**Finding the right biaxial strain in the (001) plane for a chosen mean nearest-neighbour distance in Al3Ni5 (Cmmm)**

The question here is which biaxial strain in the (001) plane brings the mean nearest-neighbour distance of Al3Ni5 (Cmmm) to 2.413 Å, within 0.002 Å. We answer it with PBEsol calculations in VASP 6.6.1. Only -3, -2, -1 and 0 % are available as settings for the runs.

We start at 0 % and get 2.427 Å. With the current value too high, we can use a simple physical fact. Stretching a crystal usually moves its atoms apart. Following this, the search moves to -2 % and obtains 2.398 Å. The last two runs, joined by a straight line, reach the target at roughly -1.0 %. So the next run is at -1 %, the nearest setting available, giving 2.413 Å. That is within the tolerance, so the search ends here after three runs.